I want to find the pressure at which MgPbF6 (P4/mmm) has a density of 4.309 g/cm³, within 0.020 g/cm³. For this I use r2SCAN in VASP 6.6.1. Runs are possible at 0, 1.5, 3, 4.5 and 6 GPa, and at no other settings.

I begin at 0 GPa, which gives 4.056 g/cm³.

Since the value is too low and pressure raises the density, I shift to 1.5 GPa. The result there is 4.147 g/cm³.

A linear estimate based on the last two runs points to about 4.2 GPa. At 4.5 GPa, the nearest available setting, the result is 4.309 g/cm³.

The result lies within the tolerance of the target, so I am done after three runs.